We want the strain along [010] under uniaxial stress at which the volume per atom of TaNbV2O8 (Imm2) comes to 11.072 Å³, give or take 0.008 Å³. Calculations with PBE in VASP 6.6.1 should tell us. The choice is restricted to the settings we can actually run, which are -2.4, -1.6, -0.8 and 0 %.

At 0 %, the first result is 11.187 Å³. So far the result is too high. We know that stretching a crystal usually gives it more volume, so that points to -0.8 % as the next setting. It gives 11.131 Å³. A straight line through the last two runs reaches the target at about -1.64 %. The nearest available setting is -1.6 %, which gives 11.077 Å³. Close enough to the target of 11.072 Å³, so we are done after three runs.